Among 8 crystals that contain cobalt, we look for a density of 6.91 g/cm³ within 0.10 g/cm³. Candidates are run one after another with r2SCAN in VASP. Below, every candidate appears with its known mean atomic mass.

```
candidate	mean atomic mass (u)
CoNiPt2 (P3m1)	127
Co5Mo3 (R32)	73
CdCo2Si (P4/mmm)	65
SrCo2As2 (I4/mmm)	71
TiAlCoPt (Pmmm)	82
MgCo6Ge6 (P6/mmm)	63
Ti4AlCoN2 (P-6m2)	38
Co2SiGe (P2_1/c)	55
```

The choice is guided by earlier results for crystals that contain cobalt: where the mean atomic mass is higher, the density is mostly higher as well. For MgCo6Ge6, the first candidate, the result is 8.13 g/cm³. Too high. Moving to a lower mean atomic mass, we try Co2SiGe (55 u) and get 7.49 g/cm³. The linear estimate from the last two results is a mean atomic mass of about 48 u. Ti4AlCoN2, with 38 u, is nearest among those left and gives 5.15 g/cm³. The search ends without a match. Going by the results so far and the rule that guided the search, the wanted crystal should have a mean atomic mass between 38 u and 55 u, but none of the untried candidates falls in that range. The closest result came from Co2SiGe, at 7.49 g/cm³.